Which of 9 crystals of space group I-42d has a band gap of 2.807 eV, within 0.070 eV? Candidates are calculated one at a time with HSE06@PBE using GPAW 26.7.0. Before these calculations, all structures had been relaxed with PBE. For every candidate, the mean atomic mass is already available. The list follows.

```json
[
  {"candidate": "AgBS2", "mean atomic mass (u)": 45.7},
  {"candidate": "AlAgSe2", "mean atomic mass (u)": 73.2},
  {"candidate": "BeSnP2", "mean atomic mass (u)": 47.4},
  {"candidate": "LiInS2", "mean atomic mass (u)": 46.5},
  {"candidate": "MgSiN2", "mean atomic mass (u)": 20.1},
  {"candidate": "NaS2", "mean atomic mass (u)": 29.0},
  {"candidate": "AlAgTe2", "mean atomic mass (u)": 97.5},
  {"candidate": "AlAgS2", "mean atomic mass (u)": 49.7},
  {"candidate": "GeS2", "mean atomic mass (u)": 45.6}
]
```

Earlier results for crystals of space group I-42d show a trend. Those with a higher mean atomic mass mostly have a smaller band gap. This trend guides the choice of candidates.

For MgSiN2, the first candidate, the band gap is 4.758 eV. This is too high. So a crystal with a higher mean atomic mass is next: AlAgSe2, with 73.2 u. It gives 2.108 eV. This lies below the target. Next is AlAgS2, whose mean atomic mass is lower, at 49.7 u. Its result is 3.042 eV. Result: none found. The mean atomic mass sought lies between 49.7 u and 73.2 u, judging by the search rule and the data gathered. Every candidate inside that window has already been tried. The best result belongs to AlAgS2, at 3.042 eV.